We want the pressure at which YC2 (I4/mmm) has a mean nearest-neighbour distance of 1.6572 Å, give or take 0.0010 Å, and find it with r2SCAN in VASP. We can run calculations at 0, 3, 6 and 12 GPa and at no other settings.

Starting at 0 GPa, the result is 1.6784 Å. The current value is too high. It is known that pressure usually brings the atoms closer together, so 3 GPa is the sensible next step. The run at 3 GPa gives 1.6727 Å. The linear estimate based on the last two results is about 11.2 GPa, so the next run is at 12 GPa, the nearest available setting. It gives 1.6575 Å. That is within the tolerance, and the search is complete.